# The pressure at which InAgPBr (P2/m) reaches a chosen lattice parameter c

We look for the pressure that brings the lattice parameter c of InAgPBr (P2/m) to 9.6758 Å, allowing a deviation of 0.0100 Å. The runs are PET-OMAD-S calculations carried out in UPET 0.3.1. Here the available settings are 0, 1.5, 3 and 6 GPa, and results exist for no others.

We begin at 0 GPa and obtain 9.8215 Å. We know that pressure usually shortens the lattice parameters. With the value so far too high, this tells us to continue with 3 GPa, and that run yields 9.6815 Å. This meets the target of 9.6758 Å within the tolerance, which ends the search.